Target: an electron affinity of 4.3 eV, within 0.2 eV. Candidates: 9 films with (100) faces that contain bromine. Method: PBEsol in GPAW 26.7.0, one calculation at a time. From earlier calculations, the mean nearest-neighbour distance is known for every candidate. It is listed below.

```
candidate         crystal structure    film  mean nearest-neighbour distance (Å)
Cs3I2Br(100)                   Cmmm   9.4 Å                                3.762
Rb2CuBr2Cl2(100)               Cmce   8.1 Å                                2.635
Cd3Br4F2(100)                I4/mmm  11.9 Å                                2.398
CsAuBr3(100)                 I4/mmm  11.5 Å                                2.726
LiAg2Br3(100)                  Cmmm   8.4 Å                                2.757
PbBrF(100)                   P4/nmm  10.4 Å                                2.611
LiAlBr4(100)                   Cmmm  16.8 Å                                2.454
K5Br2Cl3(100)                  Immm   9.0 Å                                3.049
PbBr2(100)                   rutile  14.1 Å                                2.895
```

In films with (100) faces that contain bromine, the electron affinity is mostly smaller where the mean nearest-neighbour distance is larger. Earlier results show this, and we use it to choose.

1. Rb2CuBr2Cl2(100) is calculated first. It gives 4.6 eV.
2. Too high. Next comes a crystal with a larger mean nearest-neighbour distance, CsAuBr3(100) (2.726 Å). Result: 5.4 eV.
3. For CsAuBr3(100) the value went the wrong way. The rule of thumb failed here. The mean nearest-neighbour distance is not the only factor. The search continues. Since the result is too high, the next candidate has a larger mean nearest-neighbour distance. This is PbBr2(100), with 2.895 Å. Its result: 3.9 eV.
4. Linear estimate from the last two results: a mean nearest-neighbour distance of about 2.850 Å. The nearest remaining candidate is LiAg2Br3(100) (2.757 Å). Result: 4.2 eV.

The tolerance is met, so this is the crystal we wanted.